At what biaxial strain in the (0001) plane does the mean nearest-neighbour distance of MnPbI4 (R-3m) reach 3.058 Å within 0.001 Å? Runs with PET-OMat-S+D3(BJ) in UPET 0.3.1 settle this. Calculations are available only at -0.5, 0, +0.5 and +1 %, so the answer must be chosen from these settings.

At 0 %, the starting point, the result is 3.063 Å. The value so far is too high. Since stretching a crystal usually moves its atoms apart, the next run uses −0.5 %, which gives 3.058 Å. This meets the target of 3.058 Å within the tolerance, and no further runs are needed.